Which of the crystals that contain phosphorus has the wanted band gap

I search 11 crystals that contain phosphorus for a band gap of 1.24 eV, within 0.08 eV. Each candidate gets its own HSE03 calculation in VASP 6.6.1. These values use structures that I first relax with PBE.

I start from the known mean atomic mass of the candidates, listed here.

```
candidate	mean atomic mass (u)
Al4Sb3P (P-43m)	63.02
Al4SbAs2P (Pmm2)	51.31
In2AsP (P-4m2)	83.88
TaNbP2 (Pc)	83.95
Al5As3P2 (R3m)	42.16
Al2AsP (R3m)	39.96
InPS4 (I-4)	45.67
Ga3In3SbP5 (Pm)	69.19
AlP (rock salt)	28.98
In4SbAs2P (P-42m)	95.23
Al3In2P5 (R3m)	46.55
```

Earlier results for crystals that contain phosphorus show that those with a higher mean atomic mass mostly have a smaller band gap, and I use that to guide the choice.

The first candidate is In4SbAs2P, with a band gap of 0.00 eV. Since the result lies below the target, I pick Ga3In3SbP5, whose mean atomic mass is lower at 69.19 u. It gives 0.60 eV. The linear estimate from the last two results points to a mean atomic mass of about 41.41 u. Al5As3P2 is nearest among those left, with 42.16 u, and comes out at 1.90 eV. A linear estimate places the target at a mean atomic mass near 55.88 u. Among the remaining crystals, Al4SbAs2P with 51.31 u is closest. It gives 1.23 eV. This lies within the tolerance, so the search ends with this crystal after four runs.